Which of 9 crystals that contain molybdenum has a minimum direct gap of 1.970 eV, within 0.070 eV? We answer this one candidate at a time. Each calculation uses r2SCAN in the unnamed code. Before these calculations, the structures had been relaxed with rVV10.

The following table shows the mean atomic mass for each candidate. These values are known in advance.

| candidate | structure | mean atomic mass (u) |
|---|---|---|
| WMoO6 | Pmc2_1 | 47 |
| WMoTe4 | Pmma | 132 |
| WMoTe3S | C2/m | 116 |
| MoO3 | P2_1/m | 36 |
| Mo4Te3Se4S | Pm | 93 |
| W3MoSe8 | Imm2 | 107 |
| WMo3Te8 | P-6m2 | 124 |
| MoSnS4 | P-6m2 | 57 |
| CrMoO6 | Pm | 30 |

We limit the rule to crystals that contain molybdenum. For these, earlier results show that a higher mean atomic mass mostly means a smaller minimum direct gap. The next candidate is chosen accordingly. MoO3 (P2_1/m) is calculated first. Its minimum direct gap is 3.020 eV. This is too high. So a crystal with a higher mean atomic mass comes next. That is Mo4Te3Se4S, with a mean atomic mass of 93 u. It gives 0.860 eV. The linear estimate from the last two results is a mean atomic mass of about 64 u. The closest remaining candidate is MoSnS4, with 57 u. Its result is 1.122 eV. The value falls short of the target. We pick a lower mean atomic mass. WMoO6 has 47 u and yields 2.670 eV. Conclusion: the search finds no crystal. The target is 1.970 eV. By the results and the search rule, this requires a mean atomic mass between 47 u and 57 u. No untried candidate has a mean atomic mass in that range. WMoO6 came closest, with 2.670 eV.